Calculations with PBE+D3 in SIESTA, done for one candidate at a time, are used to find which of 11 crystals that contain oxygen has a density of 5.2 g/cm³, within 0.2 g/cm³. The mean atomic mass, already known, is listed for each candidate below.

| candidate | mean atomic mass (u) |
|---|---|
| SiO2 (P3_221) | 20.0 |
| AlGaO3 (R-3) | 28.9 |
| Cd4SiSnO8 (P2/m) | 51.7 |
| SnO2 (rutile) | 50.2 |
| Mg5ZnO6 (P4/mmm) | 23.6 |
| Ag3SbO3 (R3c) | 70.5 |
| SiGe2SnO8 (P2) | 35.0 |
| Sr2H3NO6 (P-62m) | 24.0 |
| MgZnSi2O6 (R3) | 24.2 |
| KLaO2 (R-3m) | 52.5 |
| Na4SiGeO6 (Cm) | 24.1 |

For crystals that contain oxygen, earlier results point to a trend: a higher mean atomic mass mostly comes with a higher density. The choice of candidates follows it.

1. Starting with SnO2, the calculation gives 6.6 g/cm³.
2. With the value above the target, SiGe2SnO8 is tried next for its lower mean atomic mass of 35.0 u. The result is 5.9 g/cm³.
3. Since the result is too high, the next candidate has a lower mean atomic mass. AlGaO3, with 28.9 u, gives 5.1 g/cm³.

That is close enough to 5.2 g/cm³, so the search stops after three runs.